The task is to find the strain along [110] under uniaxial stress at which InTe (rock salt) has a uniaxial stress of -0.49 GPa, within 0.09 GPa. Each trial is an r2SCAN calculation in VASP 6.6.1. We are restricted to the settings -2, -1, +1 and +2 %, since runs are possible at these and at no others.

At -2 % the calculation gives -1.00 GPa.

As the current value is too low and more stretching needs more tensile stress, the search moves to -1 %. This gives -0.46 GPa.

This meets the target of -0.49 GPa within the tolerance, and the search ends after two runs.

Interpolated between the runs, the setting for exactly -0.49 GPa comes out at about -1.06 %.